Runs with SG4 in VASP determine the shear strain between [110] and [001] at which ZnTe (zinc blende) has a minimum direct gap of 1.283 eV, within 0.008 eV. Runs are possible at 0, +1.12, +2.25 and +3.38 % only.

The initial setting is 0 %, and the result is 1.301 eV. The first result, from a setting at the end of the range, lies above the target. The remaining settings all lie on one side, and the search picks +2.25 % from them. This run returns 1.218 eV. The runs at 0 % and +2.25 % enclose the target. A run at +1.12 %, between them, gives 1.260 eV. Between the neighbouring settings 0 % and +1.12 % the result passes 1.283 eV, yet neither setting reaches the tolerance. The search reports 0 % as the closest, with 1.301 eV, and estimates from a straight line that the target lies at about +0.5 %.